**On the biaxial strain in the (100) plane required for a given mean nearest-neighbour distance of Sn2SeS3 (Pm)**

For Sn2SeS3 (Pm), the biaxial strain in the (100) plane is sought at which the mean nearest-neighbour distance equals 2.616 Å within a tolerance of 0.001 Å. The calculations are done with LDA in VASP 6.6.1. A run may be performed at each of the settings 0, +1, +2 and +3 %, but at no other setting.

The first run, at 0 %, gives 2.588 Å. It is known that stretching a crystal usually moves its atoms apart. As the value so far is too low, the next setting lies on the side this indicates, and the run at +1 % gives 2.597 Å. Taking the last two runs and assuming a straight line, the target is expected near +3.1 %. The nearest possible setting is +3 %, and it gives 2.616 Å. The result agrees with the target of 2.616 Å within the tolerance, so the search is complete after three runs.

For reference, all runs are collected in the following table in the sequence in which they were made.

```
strain (%)  mean nearest-neighbour distance (Å)
0                                         2.588
1                                         2.597
3                                         2.616
```